### ZnHgSeS (Pmm2): biaxial strain in the (001) plane required for a target in-plane stress

Calculations with r2SCAN in VASP 6.6.1 serve to find the biaxial strain in the (001) plane at which the in-plane stress of ZnHgSeS (Pmm2) equals -1.914 GPa within 0.200 GPa. Runs could be performed at -3, -1.5, +1.5 and +3 % and at no other settings.

The initial run at +1.5 % yields 0.915 GPa. It is known that more stretching needs more tensile stress. As the current value is too high, the next run uses -3 % and gives -1.939 GPa. This falls within the tolerance, which concludes the search.